The aim here is to find the biaxial strain in the (001) plane that gives TaCrN2 (P4/mmm) a density of 10.19 g/cm³, within 0.03 g/cm³. I ran the calculations with SevenNet-l3i5 in SevenNet. The available settings are 0, +1.5, +3 and +4.5 %. No runs are possible between or beyond these values.

The first run, at +1.5 %, gave 10.65 g/cm³. At this point the result was too high. It is known that stretching a crystal usually lowers its density, and that told me which side to search on. The next setting was +3 %, with a result of 10.44 g/cm³. A straight line through the last two runs reaches the target at about +4.8 %. The nearest setting available is +4.5 %, and it gave 10.21 g/cm³. Since this lies within the tolerance, no further runs were needed. The search took three runs in total.

All runs mentioned so far are listed below in the order in which they were run.

```
strain (%),density (g/cm³)
1.5,10.65
3,10.44
4.5,10.21
```